Which biaxial strain in the (0001) plane brings the volume per atom of VSeS (P3m1) to 18.28 Å³, within 0.05 Å³, was established by successive PBE+D3(BJ) calculations with VASP 6.6.1. Only the settings -2, -1, 0, +1 and +2 % can be examined, as the runs are restricted to these values.

The search begins at 0 %, where the value is 17.79 Å³.

Because stretching a crystal usually gives it more volume, a result that is too low points to the side of the range where +2 % lies, and the run at that setting gave 18.29 Å³.

This lies within the tolerance, and the search ended there.

By interpolation, the value would equal 18.28 Å³ precisely at approximately +1.96 %.